Which of the 10 films with (001) faces has an ionisation energy of 8.126 eV? A result within 0.100 eV is accepted, and the ionisation energy is obtained for each candidate separately from HSEsol calculations in VASP 6.6.1. The crystal structures had been relaxed with PBEsol before these calculations were made. For each candidate, the band gap has been calculated previously. These values are collected in the table.

```json
[
  {"candidate": "TaAlSeO3(001)", "crystal structure": "–", "film": "10 Å, Se at the surface", "band gap (eV)": 1.9},
  {"candidate": "HfGeO4(001)", "crystal structure": "P2/c", "film": "9.9 Å", "band gap (eV)": 4.3},
  {"candidate": "RhAsTe(001)", "crystal structure": "P2_13", "film": "6.2 Å", "band gap (eV)": 0.8},
  {"candidate": "Sr3Cd2S5(001)", "crystal structure": "–", "film": "15 Å, Cd at the surface", "band gap (eV)": 1.2},
  {"candidate": "PbF2(001)", "crystal structure": "P2_12_12_1", "film": "8.0 Å", "band gap (eV)": 5.7},
  {"candidate": "Sr3Pb2S5(001)", "crystal structure": "–", "film": "15 Å, Pb at the surface", "band gap (eV)": 1.9},
  {"candidate": "PbTe(001)", "crystal structure": "rock salt", "film": "6.4 Å", "band gap (eV)": 1.6},
  {"candidate": "LiCl(001)", "crystal structure": "rock salt", "film": "5.1 Å", "band gap (eV)": 7.0},
  {"candidate": "SnSO(001)", "crystal structure": "P2_13", "film": "8.6 Å", "band gap (eV)": 1.6},
  {"candidate": "K2In3I5(001)", "crystal structure": "–", "film": "12 Å, K at the surface", "band gap (eV)": 2.6}
]
```

Earlier results for films with (001) faces show that those with a larger band gap mostly have a higher ionisation energy. This is used to guide the choice of the next candidate.

PbTe(001) is calculated first. The result is 4.824 eV. The value lies below the target. A candidate with a larger band gap is therefore needed, and PbF2(001), with 5.7 eV, is calculated, giving 7.431 eV. From a linear estimate based on the last two results, the target should be met at a band gap near 6.8 eV. The closest candidate left is LiCl(001), with 7.0 eV, for which 8.124 eV is obtained. The crystal sought has thus been found, after three runs.